This section seeks the pressure at which AsI3 (R-3) attains a volume per atom of 35.27 Å³, to within 0.20 Å³, using r2SCAN+D3(BJ) as implemented in GPAW 26.7.0. Calculations are available only at 0, 0.5, 1 and 1.5 GPa, so the answer can be given only in terms of these settings.

The first run, at 1.5 GPa, gives 34.58 Å³.
The present value is too low. Given that pressure lowers the volume per atom, the appropriate step is towards 1 GPa, and the run at that setting returned 35.37 Å³.
Since this agrees with the target of 35.27 Å³ within the tolerance, no further runs are needed.
By interpolation between the runs, a value of exactly 35.27 Å³ corresponds to a setting of about 1.063 GPa.